Strain along [11-20] under uniaxial stress as a route to a target uniaxial stress in Si3GeSnC3 (P3m1)

To find the strain along [11-20] under uniaxial stress that brings the uniaxial stress of Si3GeSnC3 (P3m1) to 2.37 GPa within 0.30 GPa, runs with PBE in VASP are made at several settings. Runs could be performed at -1.6, -0.8, +0.8 and +1.6 % and at no other settings.

To begin with, a run at -0.8 % gives -1.35 GPa. The value so far was too low. Since more stretching needs more tensile stress, the next run moved to +0.8 %, which gave 1.62 GPa. Continuing in the same direction to +1.6 % gives 3.26 GPa, since the last step did not go far enough. No setting met the target. The neighbouring settings +0.8 % and +1.6 % bracket the target of 2.37 GPa, but neither result falls within the tolerance. The closer of the two is +0.8 %, with 1.62 GPa, and a straight line between the two results reaches the target at about +1.17 %.